### Finding the right strain along [100] under uniaxial stress for a chosen density in Ta2NbVC4 (Pmm2)

At which strain along [100] under uniaxial stress does the density of Ta2NbVC4 (Pmm2) reach 10.789 g/cm³, within 0.006 g/cm³? Calculations with r2SCAN in GPAW 26.7.0 can answer this. Runs were possible at a fixed set of settings only. These were -2.25, -1.5, -0.75 and 0 %.

We start at 0 %. The result is 10.742 g/cm³.

The search tries -0.75 % next and gets 10.786 g/cm³. The reason for this choice is simple. The value was too low, and stretching a crystal usually lowers its density.

This is close enough to the target of 10.789 g/cm³. The search stops after two runs.